Tuning the volume per atom of CdS (zinc blende) by strain along [111] under uniaxial stress

At which strain along [111] under uniaxial stress does the volume per atom of CdS (zinc blende) reach 24.799 Å³, within 0.010 Å³? Calculations with PBEsol in VASP 6.6.1 answer this. Calculations can be done at -1.5, -0.75, 0, +0.75 and +1.5 % and at no other setting.

The search begins at +1.5 %, with a result of 24.942 Å³. It is known that stretching a crystal usually gives it more volume. With the current value too high, the search continues at 0 %, which yields 24.805 Å³. This agrees with 24.799 Å³ to within the tolerance, and the search is complete.